Finding a crystal with a given shear modulus among crystals that contain gallium

The aim is to find which of 17 crystals that contain gallium has a shear modulus of 30.8 GPa, within 3.0 GPa. The shear modulus is calculated with PBE in the unnamed code, one candidate at a time. The volume per atom of each candidate is already known from earlier calculations and is listed in the table below.

```
candidate,volume per atom (Å³)
YGaIn2N4 (Cm),15.5
AlGa4InN6 (Cm),12.2
Ga2O3 (R-3c),10.1
AlGaAg2Te4 (I-4),31.5
GaInCdO4 (Imma),13.1
Ga7Sb3As4 (R3),26.3
GaP (wurtzite),20.9
Sc3GaIn2N6 (C2/m),11.8
GaInSbAs (I2_12_12_1),29.7
GaInN2 (P-4m2),13.8
Sc3Ga5N8 (P3m1),12.8
Ga2Te2S (Cc),30.4
GaInSb2 (P-4m2),33.2
GaIn2B3P3N3 (P31m),13.4
AlGaBAs3 (P3m1),20.3
Sc3Ga2N5 (Immm),10.8
ScGa5N6 (P3m1),12.2
```

The search is guided by a trend seen in earlier results for crystals that contain gallium, where a larger volume per atom mostly comes with a lower shear modulus. The search starts with GaInSbAs. Its calculated shear modulus is 26.4 GPa. Since the last result is too low, Ga7Sb3As4 is chosen next for its smaller volume per atom of 26.3 Å³. The calculation gives 32.8 GPa. The result falls within the tolerance, so this crystal is the one sought, found after two runs.